**A target band gap among crystals that contain lutetium**

The task is to find which of 11 crystals that contain lutetium has a band gap of 6.441 eV, within 0.200 eV. The band gap is calculated for one candidate at a time, with HSE06 in VASP. The crystal structures had been relaxed beforehand with a different method, PBEsol. The mean atomic mass is already known for every candidate and is listed below:

```json
[
  {"candidate": "LaLuAl2O6 (P-3m1)", "mean atomic mass (u)": 46.4},
  {"candidate": "LuNiBi (half-Heusler)", "mean atomic mass (u)": 147.5},
  {"candidate": "LuNbO4 (P2_1)", "mean atomic mass (u)": 55.3},
  {"candidate": "LuScGa2O6 (P-3m1)", "mean atomic mass (u)": 45.5},
  {"candidate": "Lu2O3 (P-4m2)", "mean atomic mass (u)": 79.6},
  {"candidate": "La2LuYO6 (Pm)", "mean atomic mass (u)": 63.8},
  {"candidate": "LuScAlInO6 (R3)", "mean atomic mass (u)": 45.8},
  {"candidate": "Lu2Si2O7 (C2/m)", "mean atomic mass (u)": 47.1},
  {"candidate": "Lu3Te3N (P-62m)", "mean atomic mass (u)": 131.7},
  {"candidate": "LiLu4AlS8 (F-43m)", "mean atomic mass (u)": 70.7},
  {"candidate": "LuAl2BiO6 (P4/mmm)", "mean atomic mass (u)": 53.4}
]
```

Earlier results for crystals that contain lutetium show that those with a higher mean atomic mass mostly have a smaller band gap, and we use this to guide the choice of the next candidate.

The search starts with La2LuYO6, for which the result is 5.527 eV. As this falls short, the next choice is Lu2Si2O7, whose mean atomic mass of 47.1 u is lower, and its result is 6.535 eV. This crystal satisfies the target of 6.441 eV, which ends the search.